Picking a crystal with a given effective electron mass from crystals of space group P-4m2

Using GLLB-SC in GPAW, we calculate the effective electron mass of 11 crystals of space group P-4m2 one by one until one comes within 0.040 mₑ of 0.458 mₑ. The structures used here come from an earlier relaxation with PBEsol.

Earlier calculations give the minimum direct gap for each candidate:

```
candidate   minimum direct gap (eV)
ZrHfO4                         7.51
AlGa2InAs4                     1.00
CdHgS2                         1.11
ScGaN2                         4.31
AlBN2                          5.37
CdPbS2                         2.54
ZrHfN2F2                       6.30
ZnHgS2                         1.47
ZnCd2HgS4                      1.78
ZnPbS2                         2.51
ZrGeO4                         2.86
```

To choose among the candidates, we lean on earlier results for crystals of space group P-4m2. In those, a larger minimum direct gap mostly came with a larger effective electron mass.

1. We start with ZrGeO4, which gives 0.334 mₑ.
2. That is too low. The next candidate, ScGaN2, has a larger minimum direct gap (4.31 eV) and gives 0.308 mₑ.
3. The result for ScGaN2 moved away from the target, against the rule of thumb, so the minimum direct gap is not all that counts here. We carry on with the search. To bring the value up, we choose a crystal with a larger minimum direct gap, namely AlBN2 (5.37 eV). The result is 0.448 mₑ.

The result falls inside the tolerance, so this crystal is the one we were after.